We seek the isotropic strain that brings the pressure of SiC (wurtzite) to -14 GPa, within 1 GPa, using LDA calculations in the unnamed plane-wave code. Given: calculations can be carried out at +0.6, +1.2, +1.8, +2.4 and +3 % and at no intermediate or further setting.

Run 1 (+1.2 %): -8 GPa. It is known that compressing the lattice raises the pressure. With the value too high, the search moves to +2.4 %, which gives -14 GPa. -14 GPa at +2.4 % is within the tolerance. Search finished after two runs.